# Picking one of the crystals of four elements by its formation energy

This section searches 12 crystals of four elements for one with a formation energy of -1.473 eV/atom. A deviation of 0.100 eV/atom is allowed. Each candidate is calculated separately with PBEsol in VASP 6.6.1.

Earlier calculations provide the volume per atom of all candidates. These values are listed below.

| candidate | volume per atom (Å³) |
|---|---|
| SrEu2P2O8 (R-3m) | 12.478 |
| SrCd2IrO6 (Fm-3m) | 14.701 |
| InAg7AuPb (Pm) | 18.616 |
| Sc2GaInN4 (R-3m) | 11.095 |
| TlW2BiO6 (Pmm2) | 12.915 |
| Ta2NbVO8 (Cmmm) | 11.358 |
| Hf2Sn2SeS7 (P1) | 20.215 |
| Al3GaCu4O8 (C2/m) | 10.185 |
| ZrHfMo2N4 (C2) | 10.610 |
| MnFeNiPd (P3m1) | 11.361 |
| Al3In3Sb4As2 (Cm) | 29.538 |
| YSc2AlN4 (R-3m) | 11.232 |

The choice of candidate follows earlier results. For crystals of four elements, the volume per atom and the formation energy mostly rise together. For the first run, I chose InAg7AuPb. Its calculated formation energy is 0.082 eV/atom. This result is too high. So the next candidate should have a smaller volume per atom. I chose Al3GaCu4O8, with a volume per atom of 10.185 Å³. It gives -1.963 eV/atom. A linear estimate from the last two results gives a volume per atom of about 12.205 Å³. The closest remaining candidate is SrEu2P2O8, at 12.478 Å³. Its result is -2.962 eV/atom. The result for SrEu2P2O8 is further from the target than before. The rule of thumb predicted the opposite. So the volume per atom does not explain everything. The search continues from here. Since the value is too low, the search moves to a larger volume per atom. The next candidate is SrCd2IrO6, with 14.701 Å³. It gives -0.960 eV/atom. From the last two results, a straight line points to a volume per atom near 14.131 Å³. Among those left, TlW2BiO6 has the closest value, 12.915 Å³. The calculation gives -1.496 eV/atom. This crystal meets the target. No further candidates need to be checked.